The task is to find, among 13 crystals of space group Cm, one whose formation energy equals -0.93 eV/atom within 0.10 eV/atom. Each candidate is calculated in turn with MACE at the MACE-MPA-0 level.

Values of the volume per atom are available for all candidates from earlier calculations. They are set out in the following table.

```
candidate   volume per atom (Å³)
ZnPb3Se2S2                 32.96
HfTaNb5N7                  11.21
GaIn5N6                    15.32
Ta5NbN3                    13.61
GdAlGa2O6                  12.05
Si5GeSn2                   24.11
YScAlInN4                  12.41
Ni3Ag2Sn2                  17.20
YScAl2N4                   11.36
MgMnTeSe                   23.23
Mg3ZnO4                    11.39
Sc3Ga2InN6                 11.08
Al4SbN3                    15.36
```

The choice is guided by earlier results for crystals of space group Cm, in which the formation energy is mostly higher where the volume per atom is larger. A first calculation is made for YScAlInN4, giving -1.05 eV/atom. The value falls short of the target. Next, Ta5NbN3 is chosen for its larger volume per atom (13.61 Å³), and -0.90 eV/atom is obtained. The crystal sought is Ta5NbN3, with a value of -0.90 eV/atom.